## Locating the strain along [010] under uniaxial stress at which SiGe5N8 (Pm) reaches a set transverse strain

The question for SiGe5N8 (Pm) is which strain along [010] under uniaxial stress gives a transverse strain of 0.11 % within 0.03 %. Runs with MACE-MPA-0 in MACE settle it. The available runs cover -1, -0.5, +0.5 and +1 % and no other settings.

At +0.5 %, the first result is −0.14 %. The value so far is too low. Since a crystal that is stretched in one direction usually shrinks across it, the next run moves to −0.5 %. It gives 0.13 %.

With this, the target is met and the search is complete. By interpolation, the setting for exactly 0.11 % lies near −0.426 %.